## Searching crystals that contain carbon for a target density

To determine which of 11 crystals that contain carbon has a density of 6.7 g/cm³ (tolerance 0.4 g/cm³), successive revTPSS calculations were performed in VASP, one candidate at a time. For each candidate the mean atomic mass is already available, and the values are listed below.

| candidate | structure | mean atomic mass (u) |
|---|---|---|
| GaMo2C | P6_3/mmc | 68.4 |
| Ti2Fe4SnC | P4/mmm | 56.2 |
| Al2CS | P3m1 | 24.5 |
| Ta2VC3 | P-3m1 | 74.8 |
| Si2PbC3 | P3m1 | 49.9 |
| HfWC2 | Pmm2 | 96.6 |
| TiNbC2 | P4/mmm | 41.2 |
| In2CS | P3m1 | 68.4 |
| HfTa2NbV2C4 | Pm | 78.3 |
| HfTaC | P3m1 | 123.8 |
| Ga2CS | P3m1 | 45.9 |

Among crystals that contain carbon, earlier results show that a higher mean atomic mass generally goes with a higher density. This trend guided the choice of candidates.

1. Al2CS was calculated first, with a density of 2.6 g/cm³.
2. The result lies below the target. The next candidate, Ti2Fe4SnC, has a higher mean atomic mass (56.2 u) and gave 8.1 g/cm³.
3. A straight line through the last two results places the target at a mean atomic mass of about 48.1 u. Of the remaining candidates, Si2PbC3 (49.9 u) comes closest, and it gave 6.5 g/cm³.

This crystal thus satisfies the target of 6.7 g/cm³ and concludes the search.